The film height of NbWTe4 (single layer) is calculated at several values of biaxial strain in its plane with PBE in the unnamed code, until it reaches 3.71 Å to within 0.01 Å. The settings open to calculation are limited to -1.5, 0, +1.5 and +3 %.

Starting at 0 %, the result is 3.83 Å.

Too high, but with only one point the direction is unclear. A second run at -1.5 % gives 3.88 Å.

A linear estimate from the last two runs puts the target at roughly +3.6 %. The closest setting available is +3 %, and it gives 3.71 Å.

That is close enough to the target of 3.71 Å, and the search stops after three runs.